## Finding the pressure that gives AlB7P8 (P-6m2) a target volume per atom

Question: at which pressure does the volume per atom of AlB7P8 (P-6m2) reach 14.49 Å³, within 0.10 Å³? Calculations with PBE+D3(BJ) in VASP answer it. We can run at 0, 1.5, 3, 4.5 and 6 GPa only.

The search starts at 0 GPa, which gives 16.07 Å³. The current result is too high. This points to 3 GPa, because pressure lowers the volume per atom, and the run at 3 GPa gives 14.88 Å³. The linear estimate from the last two runs is about 4.0 GPa, so the next run is at 4.5 GPa, the nearest setting: 14.47 Å³. This meets the target of 14.49 Å³ within tolerance, and no further runs are needed.

For reference, here are all runs described above, in the order they were made:

| pressure (GPa) | volume per atom (Å³) |
|---|---|
| 0 | 16.07 |
| 3 | 14.88 |
| 4.5 | 14.47 |